For LaRhSn (P-62m), the aim is a formation energy of −0.84 eV/atom, within 0.01 eV/atom, and the quantity to be varied is the share of Sn replaced by Sb. The calculations were carried out at the PBE level in SIESTA. Calculations are, however, available only at 0, 33.3, 66.7 and 100 %, so the answer must be drawn from these settings alone.

At 66.7 %, the calculation yields −0.92 eV/atom. The result lies below the target, but one run cannot indicate the direction to move. A second run at 100 % gives −0.93 eV/atom. The last step went the wrong way, so the next run is at 33.3 %, on the other side. It gives −0.89 eV/atom. The last step went in the right direction but not far enough, so the next run is at 0 %, further on. It gives −0.85 eV/atom. This falls within the tolerance, and the search concludes after four runs.